For Ta2NbP3 (P-62m), we seek the thickness of a film with (10-10) faces at which the density of states near the Fermi level equals 0.415 states/eV per atom within 0.008 states/eV per atom, using PBEsol calculations in CP2K. Before these calculations, all structures were relaxed with r2SCAN. For reference, the available settings are 4.9, 9.9, 14.8 and 19.7 Å, and no others.

Starting at 19.7 Å, the calculation gives 0.342 states/eV per atom.

Since the first run already used the outermost setting and fell short, only one side of the range is left to try. With 9.9 Å, the value comes out at 0.416 states/eV per atom.

The value is now close enough to 0.415 states/eV per atom, and the search ends after two runs.